Here the task is to find the biaxial strain in the (001) plane that brings the volume per atom of CuBiO2 (P2_1/m) to 15.81 Å³, with a tolerance of 0.01 Å³. The runs are done with PET-OMAD-S in UPET. I can only run the calculation at -2.25, -1.5, -0.75 and 0 %, so I will restrict the search to these settings.

I begin at 0 %, which gives 15.88 Å³.

The value so far is too high. Since stretching a crystal usually gives it more volume, I move to -0.75 %, which gives 15.81 Å³. That is within the tolerance, so I stop here.